Using PET-OMat-S in UPET 0.3.1, I searched for the biaxial strain in the (0001) plane at which the density of WMoN2 (P-6m2) equals 12.8 g/cm³, within a tolerance of 0.1 g/cm³. Only the settings -2.4, -1.2, 0, +1.2 and +2.4 % can be run, and no values in between.

The starting point was 0 %, where the result was 12.6 g/cm³.

With the result too low, I relied on the fact that stretching a crystal usually lowers its density. That points towards −2.4 %, which gave 13.1 g/cm³.

Drawing a straight line through the last two results, one arrives at about −1.0 %. The closest setting available is −1.2 %, and it gave 12.8 g/cm³.

The target is therefore reached at −1.2 %, where the value is 12.8 g/cm³. This required three runs.